Finding a wanted elastic constant C44 among crystals of space group P-6m2

This search asks which of 12 crystals of space group P-6m2 has an elastic constant C44 of 27.49 GPa to within 6.00 GPa. Candidates are calculated one by one with PET-MAD-S 1.6, using UPET 0.3.1. From earlier calculations, the candidates have the following volumes per atom.

| candidate | volume per atom (Å³) |
|---|---|
| LiIn2TlC2 | 18.430 |
| Rb3BrCl2 | 37.659 |
| CaLiY6 | 32.642 |
| InPd2Sb | 20.254 |
| Ta2NbCN2 | 11.068 |
| ScZn2S3F | 15.620 |
| ZrHf3Nb4N8 | 11.125 |
| Mg2MoP2F | 17.139 |
| TaRuWC | 13.226 |
| TiW2CN2 | 10.110 |
| Ti4AlSiN2 | 12.778 |
| ZnCdSi | 18.799 |

Earlier work on crystals of space group P-6m2 shows that their elastic constants C44 mostly fall as their volumes per atom grow, so the volume per atom of a candidate is a fair guide to its elastic constant C44.

First we calculate Ta2NbCN2 and obtain 150.08 GPa. Since the value is too high, we move to InPd2Sb, which has a larger volume per atom (20.254 Å³). The result is 58.72 GPa. Too high, so we pick a larger volume per atom. For CaLiY6, with 32.642 Å³, we get 11.89 GPa. To sum up the search: to reach 27.49 GPa, the wanted crystal would need a volume per atom somewhere between 20.254 Å³ and 32.642 Å³. This follows from the rule we used and from the results we already have. Among the candidates not yet tried, none has a volume per atom in that range, so we end the search here. The best we reached was 11.89 GPa, for CaLiY6.